Search over biaxial strain in the (100) plane for the volume per atom of Sr2Sn2As3Cl3 (Cm)

Target: a volume per atom of 27.46 Å³ for Sr2Sn2As3Cl3 (Cm), within 0.03 Å³. Setting varied: biaxial strain in the (100) plane. Method: rev-vdW-DF2 in VASP 6.6.1. Values are available at -2.25, -1.5, -0.75 and 0 %. Other settings have no entries.

First run: at 0 %, 27.68 Å³. Because stretching a crystal usually gives it more volume, a value that is too high calls for a move to −0.75 %. The run with −0.75 % gives 27.45 Å³. The target is met within the tolerance. The search ends after two runs. By interpolation between the runs, the value 27.46 Å³ lies at about −0.717 %.